Calculations with PBE in VASP serve to establish the share of In replaced by Al at which In4AsP3 (I2_12_12_1) attains a lattice parameter c of 22.859 Å, within 0.090 Å. The available runs are restricted to the settings 0, 12.5, 62.5, 87.5 and 100 %.

Starting at 100 %, the calculation returns 22.232 Å. Because the initial run was made at the extreme setting and its value was too low, the search could continue in one direction only. At 87.5 % the value is 22.437 Å.

Drawing a straight line through the two most recent results gives about 62 % for the target. The run at 62.5 %, the nearest available setting, gives 22.892 Å. This lies within the tolerance, and the search is complete after three runs.